Finding the biaxial strain in the (0001) plane at which ScGa2InO6 (R3) reaches a target band gap

We sought the biaxial strain in the (0001) plane at which the band gap of ScGa2InO6 (R3) reaches 3.05 eV, within 0.01 eV, using LDA calculations in VASP. Only the settings -1.5, -1, -0.5 and 0 % are accessible in the present set of runs.

We started at −1 %, which gives 3.08 eV. A second run at −1.5 %, made because the first value was too high and the direction not yet known, yields 3.11 eV.

The linear estimate from the last two runs is about −0.50 %. Choosing the nearest setting, −0.5 %, gives 3.05 eV. No further settings were tried, as this value falls within the tolerance. The search thus required three runs.